Selecting among phosphorus-doped crystals by change in volume per atom

Among 12 phosphorus-doped crystals, one is sought whose change in volume per atom is 2.627 %, within 0.200 %. Each candidate is calculated in turn, using r2SCAN in the unnamed code.

The table below lists the distance to the site's neighbours of each candidate. These values come from earlier calculations.

| candidate | crystal structure | defect | mean distance to neighbours (Å) |
|---|---|---|---|
| ThGeTe | I4/mmm | P-doped, cell of 30 atoms | 3.44 |
| Ca3SnO | Pm-3m | P-doped, cell of 40 atoms | 3.37 |
| GaAgO2 | Pna2_1 | P-doped, cell of 32 atoms | 2.30 |
| ZnCr2O4 | I4_1/amd | P-doped, cell of 28 atoms | 2.25 |
| AlGa3In2N6 | P3m1 | P-doped, cell of 48 atoms | 2.21 |
| TaSi5C6 | P3m1 | P-doped, cell of 48 atoms | 2.15 |
| BiFeO3 | R3c | P-doped, cell of 40 atoms | 2.25 |
| TiNbS4 | Cmmm | P-doped, cell of 24 atoms | 2.43 |
| CaMoO4 | I4_1/a | P-doped, cell of 24 atoms | 2.23 |
| Al6C3N2 | R-3m | P-doped, cell of 44 atoms | 2.19 |
| Pd4S | P-42_1c | P-doped, cell of 40 atoms | 2.38 |
| YGaO3 | P6_3cm | P-doped, cell of 30 atoms | 2.16 |

Earlier work on phosphorus-doped crystals gives a rule. A larger distance to the site's neighbours mostly means a smaller change in volume per atom. The search follows this rule. The first candidate is P-doped TiNbS4. Its change in volume per atom comes out as 1.399 %. The result is too low. The next candidate is P-doped AlGa3In2N6, with a smaller distance to the site's neighbours of 2.21 Å. It gives 2.713 %. That matches the target. No further crystal needs to be checked.